# Screening crystals that contain carbon by minimum direct gap

Among 11 crystals that contain carbon, we search for a minimum direct gap of 1.25 eV, with a tolerance of 0.10 eV. The minimum direct gap is calculated for one candidate after another, with rev-vdW-DF2 in VASP.

The following table gives the mean nearest-neighbour distance of every candidate, taken from earlier calculations.

| candidate | mean nearest-neighbour distance (Å) |
|---|---|
| BaPb2C2O6F2 (R-3m) | 1.711 |
| SnC (zinc blende) | 2.195 |
| CaGeCS (Pmm2) | 2.196 |
| Te2C (Pa-3) | 1.925 |
| SnC (wurtzite) | 2.191 |
| Cu2C2SN2O (Pm) | 1.419 |
| SnC (P-6m2) | 2.079 |
| CO2 (Cmce) | 1.174 |
| B2CS (P3m1) | 1.707 |
| Zn3CO (R32) | 1.952 |
| HC (P-3m1) | 1.115 |

Among crystals that contain carbon, a larger mean nearest-neighbour distance mostly goes with a smaller minimum direct gap. This is known from earlier results. It guided my choice. Our first candidate is BaPb2C2O6F2, with a calculated minimum direct gap of 4.15 eV. The result is above the target. The next candidate should have a larger mean nearest-neighbour distance. We choose CaGeCS, at 2.196 Å. It gives 0.70 eV. A linear estimate from the last two results gives a mean nearest-neighbour distance of about 2.119 Å. SnC (P-6m2) is the closest of the remaining candidates, with 2.079 Å. It gives 0.91 eV. From the last two results, a straight line suggests a mean nearest-neighbour distance near 1.890 Å. We take Te2C, whose mean nearest-neighbour distance is 1.925 Å. The result is 1.21 eV. This is within the tolerance of the target. So this is the crystal we were looking for.